# Finding the pressure that gives SnSe2 (2H-MoS2 type) a chosen density

At what pressure does the density of SnSe2 (2H-MoS2 type) reach 6.64 g/cm³, within 0.01 g/cm³? Calculations with PBEsol in the unnamed plane-wave code answer this. Runs are possible only at 0, 0.3, 0.7, 1.5, 3, 5 and 7.5 GPa.

We start at 1.5 GPa and get 6.76 g/cm³. Current value: too high. Because pressure raises the density, we move to 0 GPa. Result: 6.61 g/cm³. A linear estimate from the last two points gives about 0.30 GPa. We run the closest available setting, 0.3 GPa, and get 6.64 g/cm³. The target is 6.64 g/cm³, and this result lies within the tolerance. We stop here.